The goal is the biaxial strain in the (0001) plane at which Al2In3P5 (R3m) has a band gap of 1.172 eV, to within 0.009 eV. Runs use LDA in SIESTA 5.4.2. All calculations start from structures relaxed with PBE. Runs are only possible at the settings -1.2, 0, +1.2 and +2.4 %.

The first run, at +1.2 %, gives 1.085 eV.

The value is too low. With a single point the direction is unclear, so we try 0 %, which gives 1.149 eV.

Not far enough yet. Going further, to -1.2 %, gives 1.175 eV.

This is within the tolerance, so the search ends.

By interpolation, the setting for exactly 1.172 eV is about -1.06 %.